I am searching 8 crystals with the zinc-blende structure for an effective electron mass of 0.06 mₑ, within 0.01 mₑ, calculating one candidate at a time with AM05 in VASP 6.6.1. Listing the minimum direct gap of each candidate, taken from calculations done before:

\begin{tabular}{lr}
\hline
candidate & minimum direct gap (eV) \\
\hline
MgTe & 2.41 \\
BeSe & 4.31 \\
CdSe & 0.56 \\
BeTe & 3.59 \\
ZnTe & 1.26 \\
GaP & 1.88 \\
SiC & 4.45 \\
CdTe & 0.69 \\
\hline
\end{tabular}

I go by a trend among crystals with the zinc-blende structure: a larger minimum direct gap usually comes with a larger effective electron mass.

1. First run: GaP, with an effective electron mass of 0.31 mₑ.
2. To bring the value down I chose CdSe, whose minimum direct gap of 0.56 eV is smaller. Its result is 0.06 mₑ.

Close enough to 0.06 mₑ. This is the one.